### ZrCoMoSi2 (I-4m2): determination of the biaxial strain in the (001) plane that yields a target density

For ZrCoMoSi2 (I-4m2), the biaxial strain in the (001) plane is varied until the density comes within 0.004 g/cm³ of 6.778 g/cm³, with each setting calculated in VASP 6.6.1 at the PBEsol level. Runs are possible at the following settings only: -0.5, 0, +0.5 and +1 %.

Starting at 0 %, the first result is 6.749 g/cm³. Because stretching a crystal usually lowers its density and the current value is too low, −0.5 % is chosen for the next run. It yields 6.779 g/cm³. The search therefore ends, the target of 6.778 g/cm³ having been reached within the tolerance after two runs. Interpolating between the calculated points, the setting for exactly 6.778 g/cm³ is estimated to be about −0.483 %.